# Screening crystals of four elements by bulk modulus

Among 12 crystals of four elements, we look for one whose bulk modulus is 132 GPa, to within 7 GPa. Each candidate is calculated in turn with PET-OMat-S, using UPET 0.3.1. The table below lists the volume per atom of each candidate, as known from earlier calculations.

| candidate | volume per atom (Å³) |
|---|---|
| Mg3Hg3As2P (P-6) | 21.78 |
| SnPb5Se3S3 (Cm) | 28.23 |
| Al2GaAs2P (Cm) | 22.65 |
| NaCrTeS4 (P2/m) | 23.91 |
| TaInCoRu (P4mm) | 15.75 |
| HfTiTaAl9 (Fmm2) | 16.35 |
| CoNi2Cu4Ir (Pc) | 11.86 |
| HfTa4NbC4 (C2/m) | 13.18 |
| Cd4Te2SeS (C2/m) | 25.53 |
| VMn2AlO6 (R3) | 10.27 |
| Al4Co2CuPt (P1) | 13.14 |
| TaAlCoPt (P4mm) | 14.11 |

In earlier results for crystals of four elements, the crystals whose volume per atom is larger mostly have a bulk modulus that is lower. This trend guides the choice. The first candidate is SnPb5Se3S3, whose bulk modulus comes out as 42 GPa. This is too low, so the next candidate should have a smaller volume per atom: Mg3Hg3As2P, with a volume per atom of 21.78 Å³. It gives 51 GPa. The result lies below the target. We therefore turn to a crystal with a smaller volume per atom, namely TaAlCoPt (14.11 Å³), and obtain 205 GPa. A linear estimate from the last two results places the target near a volume per atom of 17.75 Å³. The closest candidate left is HfTiTaAl9, with 16.35 Å³. It yields 114 GPa. By a linear estimate the target should lie at a volume per atom of about 15.91 Å³. No remaining candidate is closer than TaInCoRu, at 15.75 Å³, and its result is 167 GPa. After five runs, the search stops here with nothing found. Read together with the rule that guided the choice of candidates, the results place the volume per atom of the wanted crystal between 15.75 Å³ and 16.35 Å³. No candidate that remains untried has a volume per atom in that interval, and the nearest value obtained was 114 GPa, for HfTiTaAl9.